### Finding the biaxial strain in its plane that gives WAsBr (single layer) a set mean nearest-neighbour distance

Find, with r2SCAN in VASP, the biaxial strain in its plane that gives WAsBr (single layer) a mean nearest-neighbour distance of 2.5880 Å within 0.0005 Å. The available settings are 0, +0.5, +1 and +2 %, and no others.

A first run at 0 % yields 2.5832 Å. Because stretching a crystal usually moves its atoms apart, a value that is too low calls for +0.5 %. Result: 2.5855 Å. A straight line through the last two runs reaches the target near +1.04 %. The nearest available setting, +1 %, gives 2.5878 Å. This matches 2.5880 Å within the tolerance. The search ends after three runs.

The table below gathers these runs in sequence.

| strain (%) | mean nearest-neighbour distance (Å) |
|---|---|
| 0 | 2.5832 |
| 0.5 | 2.5855 |
| 1 | 2.5878 |